# Target volume per atom of BaHfAl2O6 (P4/mmm): determination of the pressure

At which pressure does the volume per atom of BaHfAl2O6 (P4/mmm) reach 10.49 Å³, within 0.02 Å³? Calculations with PBE in GPAW answer this. The choice of setting is restricted to 0, 2.5, 5 and 7.5 GPa.

The search begins at 2.5 GPa, giving 10.63 Å³. The current value is too high. It is known that pressure lowers the volume per atom, so the search moves to 5 GPa and obtains 10.50 Å³. The result is within the tolerance, so the search stops here, after two runs.